The aim here is to find the biaxial strain in the (001) plane at which the density of BiSb (P2/c) reaches 8.352 g/cm³ within 0.020 g/cm³, using AM05 calculations in SIESTA. Runs are available at -1, -0.5, 0, +0.5 and +1 % and at no other settings, which means the setting in question can only be one of these.

At 0 %, the first value obtained is 8.205 g/cm³.

It is known that stretching a crystal usually lowers its density. With the current value too low, this pointed the search toward −0.5 %, and the run there gave 8.279 g/cm³.

A linear estimate from the last two results places the target near −0.99 %. The closest setting available is −1 %, where the value is 8.359 g/cm³.

That is close enough to 8.352 g/cm³ to fall within the tolerance, and no further runs were needed.